We want the strain along [0001] under uniaxial stress at which CoSn (P6/mmm) has a volume per atom of 16.604 Å³, to within 0.030 Å³, and we find it with PBEsol calculations in the unnamed code. The possible settings are -3, -1.5, 0, +1.5 and +3 %. Runs at other values are not an option.

The first run, at −3 %, gives 16.117 Å³. The value so far is too low. Since stretching a crystal usually gives it more volume, the next setting to try is 0 %, which gives 16.396 Å³. This is closer, but not there yet. The next run goes further, to +1.5 %, and gives 16.546 Å³. The step was in the right direction but too short, so we go on to +3 % and get 16.700 Å³. The search ends without a match. Settings +1.5 % and +3 % sit next to each other and bracket the target of 16.604 Å³, but both results miss it by more than the tolerance. Of the two, +1.5 % comes closer, with 16.546 Å³. Drawing a straight line between them puts the target at roughly +2.1 %.